Which of 11 crystals that contain lanthanum has a density of states near the Fermi level of 0.54 states/eV per atom, within 0.04 states/eV per atom? We calculate the density of states near the Fermi level with PBEsol in the unnamed code, one candidate at a time. For each candidate, the mean nearest-neighbour distance is available from earlier calculations:

| candidate | structure | mean nearest-neighbour distance (Å) |
|---|---|---|
| LaFePO | P4/nmm | 2.2641 |
| La3InO | Pm-3m | 2.7138 |
| La3AlN | Pm-3m | 2.7222 |
| LaAl2 | cubic Laves | 3.0139 |
| LaCu2Si2 | I4/mmm | 2.5505 |
| LaScGe | I4/mmm | 2.9801 |
| La2InSi | Amm2 | 2.9603 |
| LaIrSi3 | I4mm | 2.5241 |
| LaScSi | I4/mmm | 2.9575 |
| La3InN | Pm-3m | 2.7422 |
| LaNiBN | P4/nmm | 1.8803 |

We can use a trend from earlier results for crystals that contain lanthanum: those with a larger mean nearest-neighbour distance mostly show a higher density of states near the Fermi level.

The first candidate is LaFePO, and its density of states near the Fermi level comes out as 0.42 states/eV per atom. This is too low, so we move to a crystal with a larger mean nearest-neighbour distance: LaIrSi3, with 2.5241 Å. It gives 0.32 states/eV per atom. LaIrSi3 does not follow the rule of thumb, since its result lies further from the target. So the mean nearest-neighbour distance is not all that counts, and the search continues. Because the last result is too low, the next choice is La3InN, a crystal with a larger mean nearest-neighbour distance (2.7422 Å). It gives 0.50 states/eV per atom. This crystal therefore meets the target of 0.54 states/eV per atom, and the search is complete.